Setting the mean nearest-neighbour distance of In2O3 (R-3c) by adjusting the biaxial strain in the (0001) plane

We want the biaxial strain in the (0001) plane at which In2O3 (R-3c) has a mean nearest-neighbour distance of 2.149 Å, give or take 0.002 Å, and find it with PBEsol in VASP 6.6.1. The runs are restricted to -1.5, 0, +1.5 and +3 %. No other settings can be used.

The search begins with a run at 0 %, giving 2.133 Å.

The value so far is too low. Since stretching a crystal usually moves its atoms apart, the next run moves to +1.5 %, which gives 2.148 Å.

This meets the target of 2.149 Å within the tolerance, so no further runs are needed.